Matching a target minimum optical phonon frequency within crystals that contain gold

Question: which of 11 crystals that contain gold reaches a minimum optical phonon frequency of 52 cm⁻¹, within 4 cm⁻¹? I compute candidates one by one using PBE in CP2K. Earlier calculations give the volume per atom of each candidate:

| candidate | structure | volume per atom (Å³) |
|---|---|---|
| NiAu3 | Cu3Au type | 16.2 |
| AgAuBi2 | Immm | 26.8 |
| ZnAu3 | Cu3Au type | 17.1 |
| RbAu3O2 | P-3m1 | 27.1 |
| KAuBr2 | P-3m1 | 30.5 |
| AlGaAu | half-Heusler | 18.9 |
| Au2SnBi | P-6m2 | 25.5 |
| Li4Au | R-3m | 18.3 |
| LiAu | NiAs type | 19.1 |
| Li2AuGe | F-43m | 15.2 |
| CuAuSnBi | P3m1 | 23.3 |

Earlier results for crystals that contain gold show that those with a larger volume per atom mostly have a lower minimum optical phonon frequency. I use this to guide the choice.

My first run is for RbAu3O2. The minimum optical phonon frequency is 22 cm⁻¹. Since the value falls short, I move to a smaller volume per atom and choose CuAuSnBi (23.3 Å³). The result is 68 cm⁻¹. A straight line through the last two results puts the target at a volume per atom of about 24.6 Å³. Of those left, Au2SnBi comes nearest (25.5 Å³), and it gives 54 cm⁻¹. The result is close enough to 52 cm⁻¹. I take this crystal as the answer.